For AlB2As3 (P-3m1), the pressure was sought at which the lattice parameter c equalled 19.5501 Å to within 0.0100 Å. The lattice parameter c was calculated with LDA using CP2K. No settings other than 0, 0.5, 1 and 1.5 GPa could be used for the runs.

The first run, at 0 GPa, gave 19.6413 Å.

The current value was too high, and because pressure usually shortens the lattice parameters, the search turned to the side this implied. At 0.5 GPa the result was 19.5514 Å.

This met the target of 19.5501 Å within the tolerance, and no further runs were made.